Matching a desired electron affinity within a set of films with (100) faces that contain oxygen

We look for a crystal among 11 films with (100) faces that contain oxygen whose electron affinity is 3.11 eV, to within 0.10 eV. Each candidate is calculated in turn with LDA, using VASP. Structural relaxation had been done separately, with PBE, prior to the calculations reported here.

Previous calculations have established the band gap of each candidate. These values are collected here.

| candidate | crystal structure | film | band gap (eV) |
|---|---|---|---|
| Al2O3(100) | C2/m | 11.6 Å | 4.2 |
| AlGaO3(100) | C2/m | 17.9 Å | 3.0 |
| SnO2(100) | I-4 | 10.0 Å | 1.7 |
| LiLaTiO4(100) | P4/nmm | 9.4 Å | 2.2 |
| SiO2(100) | P4_32_12 | 7.6 Å | 5.4 |
| TiWO5(100) | Pmn2_1 | 9.5 Å | 1.0 |
| Ga2O3(100) | C2/m | 12.1 Å | 1.9 |
| Na4ZrCO6(100) | C2 | 14.0 Å | 2.9 |
| HfO2(100) | Pca2_1 | 10.5 Å | 3.9 |
| MgZnO2(100) | Pmn2_1 | 9.9 Å | 2.0 |
| TiO2(100) | P4_2/mnm | 7.0 Å | 2.0 |

In earlier results for films with (100) faces that contain oxygen, crystals with a larger band gap were mostly found to have a smaller electron affinity. This is taken into account when selecting the next candidate.

The first candidate is Na4ZrCO6(100), and its electron affinity comes out as 1.82 eV. This is too low, so a crystal with a smaller band gap is next: SnO2(100), whose band gap is 1.7 eV. It gives 6.53 eV. Since the value is too high, the next candidate is LiLaTiO4(100), with a larger band gap of 2.2 eV. Its result is 3.17 eV. This is within the tolerance: LiLaTiO4(100) has a value of 3.17 eV.